## Selecting among films with (101) faces by electron affinity

An electron affinity of 4.119 eV, to within 0.100 eV, is sought among 12 films with (101) faces. Each candidate in turn is calculated with PBEsol in Quantum ESPRESSO 7.5.

The following table lists the mean nearest-neighbour distance of the candidates, drawn from calculations carried out earlier.

| candidate | crystal structure | film | mean nearest-neighbour distance (Å) |
|---|---|---|---|
| Zr4HfO10(101) | I4/m | 8.5 Å | 2.028 |
| LaSbTe(101) | P4/nmm | 7.9 Å | 3.059 |
| SnO2(101) | rutile | 8.0 Å | 2.033 |
| ScAlN2(101) | I4_1/amd | 7.7 Å | 1.971 |
| Hf2N2O(101) | I4/mmm | 7.4 Å | 1.999 |
| LiMgN(101) | – | 12 Å, Li at the surface | 2.086 |
| InTe(101) | I4/mcm | 5.4 Å | 2.880 |
| Cu2HgI4(101) | I-42m | 10.8 Å | 2.552 |
| Bi2TeO2(101) | I4/mmm | 11.3 Å | 2.412 |
| In2CdSe4(101) | I-42m | 15.5 Å | 2.565 |
| ZrO2(101) | P4_2/nmc | 11.8 Å | 2.070 |
| Bi2SeO2(101) | I4/mmm | 11.1 Å | 2.359 |

In earlier results for films with (101) faces, a larger electron affinity was mostly found where the mean nearest-neighbour distance was larger. This relation, limited to films with (101) faces, is used to select candidates.

First, Bi2SeO2(101) is calculated, giving an electron affinity of 3.299 eV.

That falls short, so the next candidate is In2CdSe4(101), with a larger mean nearest-neighbour distance of 2.565 Å. The calculation gives 4.872 eV.

Joining the last two results by a straight line gives a mean nearest-neighbour distance of about 2.466 Å for the target. Bi2TeO2(101), with 2.412 Å, is the closest of those remaining and gives 3.403 eV.

A linear estimate from the last two results places the target at a mean nearest-neighbour distance of about 2.487 Å. The nearest remaining candidate is Cu2HgI4(101), at 2.552 Å, which yields 4.175 eV.

The search therefore ends here, after four runs, with this crystal as the answer.